### Screening of crystals that contain vanadium for a chosen formation energy

Among 11 crystals that contain vanadium, I searched for one whose formation energy is -2.5235 eV/atom to within 0.1000 eV/atom. Each candidate was calculated separately with r2SCAN in VASP.

I start from the mean nearest-neighbour distance of the candidates, which earlier calculations have already determined. The values are listed below.

| candidate | structure | mean nearest-neighbour distance (Å) |
|---|---|---|
| Ta4V6SiSn | P-3m1 | 2.605 |
| LiVPO5 | C2/m | 1.639 |
| V5CrSi2 | P-4m2 | 2.385 |
| TiNbVSi6 | P2 | 2.517 |
| MgVN2 | P6_3/mmc | 2.070 |
| VAg3Se4 | I-43m | 2.519 |
| V2Si2O7 | Fd-3m | 1.819 |
| TiVB2 | Amm2 | 2.041 |
| Nb2VWO8 | Cmm2 | 1.968 |
| Ta4NbV3C4 | Pm | 2.099 |
| VSi4C5 | R3m | 1.890 |

Earlier results for crystals that contain vanadium link the two properties: a larger mean nearest-neighbour distance mostly means a higher formation energy. I pick the candidate accordingly. Starting candidate: MgVN2, result -1.2051 eV/atom. To bring the value down, I picked LiVPO5, with a smaller mean nearest-neighbour distance (1.639 Å), and got -2.5148 eV/atom. With this result inside the tolerance, I have found the crystal, after two runs.